The biaxial strain in the (001) plane is sought at which the volume per atom of AlInP2 (P-4m2) comes to 22.46 Å³ (tolerance 0.02 Å³). Method: PET-OMAD-S in UPET. Runs are possible only at -1.5, -1, -0.5 and 0 %.

The run at 0 % comes out at 22.76 Å³. Stretching a crystal usually gives it more volume. With the value too high, the search moves to -0.5 %, which gives 22.66 Å³. A linear estimate puts the target at about -1.50 %, so -1.5 % is next and gives 22.45 Å³. The answer is -1.5 %, where the value is 22.45 Å³, found in three runs.